### Finding the pressure that gives Rb2AgBiCl6 (P4/mmm) a target volume per atom

Target: a volume per atom of 26.28 Å³ for Rb2AgBiCl6 (P4/mmm), within 0.30 Å³. Setting varied: pressure. Each run is calculated with PET-MAD-S 1.6 in UPET. The set of permitted settings is limited to 0, 2, 4 and 8 GPa.

The initial run is made at 0 GPa and gives 32.02 Å³.

The result is too high, and because pressure lowers the volume per atom, the search moves to 2 GPa. This run gives 29.87 Å³.

The linear estimate from the last two runs is about 5.3 GPa. The run at 4 GPa, the closest available setting, gives 28.41 Å³.

The last two runs define a straight line that meets the target at about 6.9 GPa. The nearest possible setting, 8 GPa, yields 26.31 Å³.

With this result inside the tolerance, the workflow finishes after four runs.